Goal: an ionisation energy of 6.729 eV for ZrS2 (CdI2 type), within 0.006 eV, set by number of layers. All runs are SCAN calculations in VASP. Structural relaxation was done separately, with PBE+D3(BJ), before these runs. The answer must come from runs at 1, 2, 3 and 4 layers, since these are the only settings that can be computed.

A first calculation at 2 layers yields 6.709 eV.

The first value was too low. A run at 3 layers, made to find the direction, gives 6.701 eV.

Reversing direction to 1 layer gives 6.732 eV.

That meets the target within the tolerance. The search stops here after three runs.